### A search through crystals of space group Cm for a given band gap on the k-point mesh

Calculations with PBE+U in VASP, one candidate at a time, are used to find which of 13 crystals of space group Cm has a band gap on the k-point mesh of 3.52 eV, allowing 0.07 eV. A gap below 0.1 eV counts as zero. Earlier calculations already provide the formation energy of each candidate, listed in the table below.

| candidate | formation energy (eV/atom) |
|---|---|
| LiV2Bi3O8 | −1.847 |
| CaV4Mn3O12 | −2.464 |
| CsTiCoO4 | −2.430 |
| Ba3SrMn4F16 | −3.583 |
| Mn6NiSnO12 | −1.790 |
| RbCr3P5O19 | −2.476 |
| V5Bi3O14 | −2.102 |
| Mn5Ga2FeO12 | −1.912 |
| Ca3Co2Si4O14 | −2.906 |
| Mn6FeSbO12 | −1.857 |
| V2CuAgO4 | −1.807 |
| RbVAlO4 | −2.739 |
| Mn2FeSO7 | −1.826 |

In earlier calculations on crystals of space group Cm, a higher formation energy has mostly been accompanied by a smaller band gap on the k-point mesh, which gives the search a sensible direction. First in line is Mn6NiSnO12, with a calculated band gap on the k-point mesh of 0.00 eV. The result falls short, which calls for a crystal with a lower formation energy. The choice falls on Ba3SrMn4F16, at −3.583 eV/atom, and the calculation gives 3.53 eV. The search ends with Ba3SrMn4F16, which gives 3.53 eV, close enough to 3.52 eV, after two runs in all.